The mean nearest-neighbour distance of GaAl3As4 (R3m) as a function of biaxial strain in the (0001) plane

The aim was to find the biaxial strain in the (0001) plane at which the mean nearest-neighbour distance of GaAl3As4 (R3m) came to 2.428 Å, within 0.002 Å. The runs used WC in SIESTA. Only a fixed set of settings was available for the simulations: -3, -2, -1 and 0 %.

The first run, at -2 %, gave 2.442 Å. With the current value too high, the search drew on a basic fact: stretching a crystal usually moves its atoms apart. Following it, the next run was made at -3 % and gave 2.428 Å. At -3 %, with 2.428 Å, the target of 2.428 Å was met. The search took two runs.